**Searching among crystals that contain bismuth for a target volume per atom**

The search covers 11 crystals that contain bismuth, of which one with a volume per atom of 32.473 Å³, to within 0.500 Å³, is required. Each candidate is calculated individually with r2SCAN+D3(BJ) in VASP 6.6.1. The mean atomic mass of each candidate, already known, is listed in the following table.

```
candidate           mean atomic mass (u)
BiTeBr (Pnma)                     138.83
Bi2Sb2Te5Se (R3m)                 137.85
Bi3SbS6 (Cm)                       94.11
CuBiSCl2 (Cmcm)                    75.10
Bi6Te3Se4S2 (C2/m)                134.45
BiTeF (P6_3mc)                    118.53
Bi3As5 (R3m)                      125.19
Bi2Se3 (R-3m)                     130.97
BiAs3Te5Se (Cm)                   115.07
NbBiC2 (P6_3mc)                    81.48
AgBiSe2 (R3m)                     118.70
```

The choice is guided by a trend in earlier results for crystals that contain bismuth: those with a higher mean atomic mass mostly show a larger volume per atom.

BiTeBr is calculated first and gives 33.663 Å³. Since the value exceeds the target, the next candidate should have a lower mean atomic mass. The choice falls on Bi6Te3Se4S2 (134.45 u), which gives 30.275 Å³. Drawing a straight line through the two most recent results, the target corresponds to a mean atomic mass of approximately 137.29 u. The closest remaining candidate is Bi2Sb2Te5Se, at 137.85 u, which gives 32.726 Å³. Accordingly, this is the crystal that was looked for, and no further candidates need be examined.